### Finding the biaxial strain in the (0001) plane at which Al2GaInO6 (R3) reaches a target band gap

Calculations with PBE+D3 in SIESTA determine at which biaxial strain in the (0001) plane the band gap of Al2GaInO6 (R3) reaches 2.625 eV within 0.020 eV. Calculations are available only at 0, +1, +2 and +3 %.

A first run at 0 % gives 2.757 eV.

The first run, at the limit of the available settings, gave too high a value. Only the settings on one side are left, and +1 % is tried next: 2.632 eV.

This meets the target within tolerance, which ends the search.